**Finding a given band gap within crystals that contain strontium**

One at a time, 10 crystals that contain strontium are calculated with PBE in Quantum ESPRESSO until one reaches a band gap of 3.612 eV, within 0.080 eV.

The formation energy of every candidate is known from earlier calculations:

```
candidate   structure  formation energy (eV/atom)
SrZrN2           R-3m                     -1.3357
Sr2ZrMnO6      P4/mmm                     -2.7557
Sr2ZrHfO6        Amm2                     -3.2604
BaSrTi2O6      P4/mmm                     -3.1052
Sr2TiBiO6      P4/mmm                     -2.3229
SrTi2PbO6       I-42m                     -2.7193
Ba2SrTi3O9       Cmmm                     -3.1040
KSrN         P4_2/mmc                      0.3307
SrMg2        P6_3/mmc                     -0.1009
SrCu4TeC          R3m                      0.1840
```

The choice draws on earlier results for crystals that contain strontium: there, a higher formation energy usually comes with a smaller band gap. Candidate one is KSrN, at 0.000 eV. Too low, so the search moves to a lower formation energy and takes BaSrTi2O6 (-3.1052 eV/atom), which yields 1.801 eV. Below the target. Next is Sr2ZrHfO6, whose formation energy is lower at -3.2604 eV/atom, giving 3.592 eV. This crystal fits the target, and no further candidates are needed.